Using LDA in Quantum ESPRESSO 7.5, I searched 10 films that contain magnesium for an ionisation energy of 3.90 eV, within 0.10 eV, one calculation at a time. The geometries were relaxed beforehand, using PBE. For each candidate, the band gap is known from earlier calculations. Here are the values.

| candidate | crystal structure | film | band gap (eV) |
|---|---|---|---|
| Mg2Sn(111) | antifluorite | 3.9 Å | 0.3 |
| MgZn3Cd2O6(10-10) | – | 10 Å, Cd at the surface | 1.1 |
| MgCd2O3(10-10) | P-3m1 | 5.6 Å | 0.7 |
| MgO(110) | rock salt | 6.0 Å | 2.0 |
| MgZn3CdHgO6(10-10) | – | 10 Å, Hg at the surface | 1.2 |
| MgF2(100) | – | 9 Å, F at the surface | 6.1 |
| MgBeO2(11-20) | P3m1 | 6.1 Å | 3.5 |
| MgAl2N2(11-20) | R-3m | 9.1 Å | 0.8 |
| Mg2SeS(11-20) | R3m | 8.3 Å | 2.7 |
| Mg2ClF3(100) | – | 9 Å, Cl at the surface | 3.0 |

For films that contain magnesium, earlier results show a clear tendency: a larger band gap mostly comes with a higher ionisation energy. I let this guide the choice.

The first candidate is MgZn3CdHgO6(10-10), and its ionisation energy comes out as 6.43 eV. The result is above the target, so I picked MgCd2O3(10-10), whose band gap is smaller at 0.7 eV. It gives 5.97 eV. The value is too high, so the next candidate has a smaller band gap: Mg2Sn(111), at 0.3 eV, giving 3.92 eV. With this, the search is over: this crystal is the one I was after.